For MgTi2ZnO6 (R3), we want the biaxial strain in the (0001) plane that gives a mean nearest-neighbour distance of 1.931 Å within 0.001 Å. Calculations with rigid-ion Morse in LAMMPS settle this. Only the settings -0.5, 0, +0.5 and +1 % are available for runs.

The first run, at 0 %, gives 1.926 Å. The current result is too low. We know that stretching a crystal usually moves its atoms apart, so we move to +0.5 %, and the value there is 1.930 Å. The result lies within the tolerance, and the search is done after two runs.